The task is to find which of 15 crystals of space group P3m1 that contain selenium comes to a minimum direct gap of 0.722 eV, allowing 0.100 eV. The candidates are calculated with HSE06 in VASP, one at a time. For the relaxation of the crystal structures, PBEsol was used, a different method from the one behind these values. Each candidate's mean atomic mass is known in advance and appears in the table below.

```
candidate    mean atomic mass (u)
NaSbTeSe                       88
NaBiTeSe                      110
MgCd2Hg3Se6                   110
NaAsTeSe                       76
MgPb2SeS2                      97
Zn3Be3Se5S                     54
Cd5HgTe4Se2                   119
Mg2Cd4Se3S3                    69
MgCd3SeS3                      67
Zn5HgTe4Se2                   100
Pb3Te2Se                      159
Zn3SeS2                        57
CdHg2Se3                      125
MgCdTeSe                       86
Mg3ZnSe4                       57
```

Among crystals of space group P3m1 that contain selenium, the minimum direct gap has mostly been found to decrease as the mean atomic mass becomes higher in earlier results, so this helped decide which candidate to try next.

Starting with Mg3ZnSe4, the minimum direct gap comes out as 3.061 eV.

This is too high, so the next candidate has a higher mean atomic mass: CdHg2Se3, with 125 u. It gives 0.323 eV.

The last two results give a straight line. The target lies at a mean atomic mass of about 115 u. Of the candidates left, Cd5HgTe4Se2 is closest (119 u). It gives 0.659 eV.

Since this lies within the tolerance, this crystal is the one being searched for.